r2SCAN calculations in VASP locate the pressure that gives KLaAs (Imm2) a volume per atom of 30.55 Å³, within 0.30 Å³. The setup permits calculations at 0, 2, 4 and 6 GPa and at no other settings.

A first calculation at 0 GPa returns 31.53 Å³. The current result is too high, and pressure lowers the volume per atom. The search therefore tries 4 GPa next and obtains 28.60 Å³. From the last two runs, a linear estimate gives about 1.3 GPa. The closest setting is 2 GPa, and it gives 29.89 Å³. No setting meets the tolerance. The target of 30.55 Å³ lies between the results for the neighbouring settings 0 GPa and 2 GPa, but neither result comes close enough. The nearer one is 2 GPa, with 29.89 Å³, and a straight line between the two results reaches the target at about 1.2 GPa.